PBEsol calculations in VASP are run on 13 crystals of space group P4/mmm, one at a time, until one shows a formation energy of -1.87 eV/atom within 0.10 eV/atom. The table lists the known mean atomic mass of every candidate.

| candidate | mean atomic mass (u) |
|---|---|
| TaAl5CuMo | 59.42 |
| TiRu6Mo | 93.78 |
| Co5NiRu2 | 69.44 |
| Nb2SnPbO6 | 60.77 |
| FeCoNi5Pd | 64.33 |
| TaRhRu2 | 121.50 |
| SrCdO2 | 58.01 |
| SrCaF4 | 33.95 |
| Cs2SnPbCl6 | 80.44 |
| Re6SiGeC2 | 124.20 |
| Nd2FeRhO6 | 54.32 |
| Ba2TiSnO6 | 53.72 |
| Ba2LiAlO4 | 46.57 |

Among crystals of space group P4/mmm, a higher mean atomic mass has mostly gone with a higher formation energy in earlier results, and the search uses this.

Ba2TiSnO6 is calculated first and gives -2.76 eV/atom. To raise the value, the next choice has a higher mean atomic mass: Co5NiRu2, with 69.44 u, giving 0.12 eV/atom. By a linear estimate, the target corresponds to a mean atomic mass of about 58.58 u. The next candidate is SrCdO2, nearest at 58.01 u, which gives -1.92 eV/atom. This crystal is the match, and the search concludes.